Here the question is at what isotropic strain the volume per atom of BN (wurtzite) comes to 5.44 Å³ within 0.03 Å³, and it is answered by LDA calculations run in the unnamed plane-wave code. Runs are restricted to -3, -2.4, -1.8, -1.2, -0.6 and 0 %.

Starting at 0 %, the calculation yields 5.76 Å³. It is known that a stretched lattice has more volume per atom. With the current value too high, -0.6 % is chosen next and yields 5.65 Å³. A linear estimate from the last two points puts the target near -1.75 %, so the next run is at -1.8 %, the closest available setting. It yields 5.45 Å³. Since this is within the tolerance, no further runs are needed, and the search is complete after three runs.